Among 10 crystals that contain germanium, we looked for one with a band gap of 2.4 eV, within 0.1 eV. The band gap was calculated with PBE in GPAW, candidate by candidate. The formation energy of every candidate was already known from earlier calculations. Here they are.

```
candidate    structure  formation energy (eV/atom)
SiGePbO6            P2                     -1.5367
HfSiGe2O6       P4/mmm                     -1.8199
Ti3Co3Si2Ge        P-6                     -0.7276
Ge5SnN8             Pm                      0.0973
W2MoSi4Ge2          C2                     -0.1736
Zr2HfGeO8           Cm                     -2.9381
Ge3SnO8           Immm                     -1.5750
YAuGe           P6_3mc                     -0.8648
Ge7SnPb4            Cm                      0.2253
Hf3GeO8           P2/m                     -2.9193
```

We relied on a trend seen in crystals that contain germanium. Where the formation energy was higher, the band gap was mostly smaller. The next candidate was picked on that basis.

We started with Ge7SnPb4. It gave 0.0 eV.

Too low. The next candidate needed a lower formation energy. HfSiGe2O6 had -1.8199 eV/atom and gave 1.1 eV.

The value fell short, so we moved to a lower formation energy. Zr2HfGeO8, at -2.9381 eV/atom, gave 3.4 eV.

The result was above the target. We chose Hf3GeO8, whose formation energy was higher at -2.9193 eV/atom. It gave 2.4 eV.

That result lay within the tolerance. This was the crystal looked for, found after four runs.